Search over biaxial strain in the (0001) plane for GaAlN2 (P3m1): the band gap should come to 2.72 eV within 0.01 eV. Calculations: PBE, VASP 6.6.1. Runs are limited to -0.5, 0, +0.5 and +1 %.

Initial setting 0 % gives 2.70 eV. The value is below the target, and the direction is not yet known. Second run at +1 % gives 2.63 eV. The last two points put the target near -0.29 % on a straight line. Run at -0.5 %, the nearest available, gives 2.72 eV. That lies close enough to the target of 2.72 eV, and the search stops here after three runs.